The aim is to find, among 17 crystals of space group C2/c, one with a band gap of 2.648 eV to within 0.200 eV. Each candidate is calculated in turn with PBE in Quantum ESPRESSO 7.5. The known mean atomic mass of all candidates is listed in the following table.

| candidate | mean atomic mass (u) |
|---|---|
| LiAuSe2 | 90.46 |
| Co2Ir | 103.36 |
| Na2PbO2 | 57.04 |
| BiVO4 | 53.99 |
| Li2PbO2 | 50.62 |
| YMn2O4 | 37.54 |
| YTaO4 | 55.64 |
| NaMgBO3 | 17.68 |
| Zn3P2O8 | 29.70 |
| Ni3Pt | 92.79 |
| Zr2NbN3 | 52.90 |
| CaAg2O2 | 57.56 |
| MgP2O6 | 20.25 |
| Bi2Se3O10 | 54.32 |
| Ag2PbO2 | 90.99 |
| HfSi2O6 | 36.74 |
| Nb2O5 | 37.97 |

In earlier results for crystals of space group C2/c, the mean atomic mass and the band gap mostly moved in opposite directions, with a higher mean atomic mass matching a smaller band gap. This informs which candidate comes next. We begin with MgP2O6, which gives 5.552 eV. This is too high, so the next candidate has a higher mean atomic mass: CaAg2O2, with 57.56 u. It gives 1.339 eV. A straight line through the last two results puts the target at a mean atomic mass of about 45.97 u. Of the remaining candidates, Li2PbO2 comes nearest (50.62 u), and it gives 2.401 eV. Too low. The next choice is Nb2O5, whose mean atomic mass of 37.97 u is lower, and its result is 2.563 eV. That meets the target of 2.648 eV within the tolerance. The search ends here, after four runs.